Search among crystals of space group Cm for a given band gap

One candidate at a time, the band gap of 9 crystals of space group Cm is calculated with PBE in VASP until one lies within 0.030 eV of 0.544 eV. The table below lists the formation energy for each candidate, taken from earlier calculations.

| candidate | formation energy (eV/atom) |
|---|---|
| Cd2TeS | -0.5062 |
| SiGe5C4 | 0.7658 |
| Ge7SnPb4 | 0.2410 |
| Al2B3P2N3 | -0.5578 |
| Ge13Sn3 | 0.0366 |
| In2B3P2N3 | -0.0394 |
| AlGa6As5P2 | -0.3840 |
| Hf3SnTeSe2S5 | -1.0933 |
| TiSiSN2 | -1.0431 |

Guiding the choice is a trend seen in earlier results for crystals of space group Cm, where a higher formation energy mostly goes with a smaller band gap.

1. The first candidate is TiSiSN2, with a band gap of 1.306 eV.
2. This is too high, so a crystal with a higher formation energy is next: In2B3P2N3, with -0.0394 eV/atom. It gives 0.558 eV.

That value lies close enough to 0.544 eV, and this crystal ends the search after two runs.